# Search over biaxial strain in the (10-10) plane for the target density of Al2GaSb2As (P3m1)

For Al2GaSb2As (P3m1), we vary the biaxial strain in the (10-10) plane and calculate the density with PBE in VASP until it meets 4.339 g/cm³, within 0.009 g/cm³. Our setup supports runs at 0, +1, +2 and +3 % only.

A first run at +2 % returns 4.274 g/cm³. The value so far is too low. Since stretching a crystal usually lowers its density, the search moves to +1 %, which gives 4.334 g/cm³. That is within the tolerance, which ends the search after two runs.